This section determines the pressure that gives Sr2HfTiO6 (P4/mmm) a lattice parameter a of 5.58 Å, within 0.01 Å, from PET-MAD-S 1.6+D3(BJ) calculations in UPET 0.3.1. The available settings are limited to 0, 3, 6 and 12 GPa.

Our starting point is 0 GPa, with a result of 5.64 Å. So far the result is too high. From physics, pressure usually shortens the lattice parameters. This points to 3 GPa, and the run gives 5.61 Å. From a straight line through the two most recent runs, the target lies at roughly 6.0 GPa. At 6 GPa, the closest available setting, we find 5.58 Å. The result meets the target of 5.58 Å within the tolerance, so the search stops after three runs.